**Searching crystals of three elements for the desired band gap**

Among 12 crystals of three elements, the one with a band gap of 0.567 eV, within 0.090 eV, was sought by calculating one candidate after another with GFN1-xTB in tblite. The geometries were taken from an earlier relaxation with PBE. Known values of the mean atomic mass for all candidates are collected in the following table.

| candidate | structure | mean atomic mass (u) |
|---|---|---|
| TiSi4C5 | R3m | 22.03 |
| B2PN | R3m | 16.65 |
| NbSi6C7 | R3m | 24.68 |
| Si7Ge4C3 | R3m | 37.37 |
| ZrSi4C5 | R3m | 26.36 |
| TaSi7C8 | P3m1 | 29.60 |
| TaSi4C5 | R3m | 35.33 |
| HfSi7C8 | P3m1 | 29.45 |
| Si7GeC8 | P3m1 | 22.83 |
| Si2Ge7Sn | R3m | 68.33 |
| Zr3PtS8 | R-3m | 60.44 |
| Si7SnC8 | Cm | 25.71 |

Among crystals of three elements, a higher mean atomic mass has mostly gone along with a smaller band gap in earlier results, which served as a guide in this search. For Si7SnC8, the first candidate, the calculated band gap is 2.316 eV. The value is too high, which points to a crystal with a higher mean atomic mass, and Zr3PtS8, whose mean atomic mass is 60.44 u, yields 0.601 eV. This is the crystal that was sought, and the search ends here.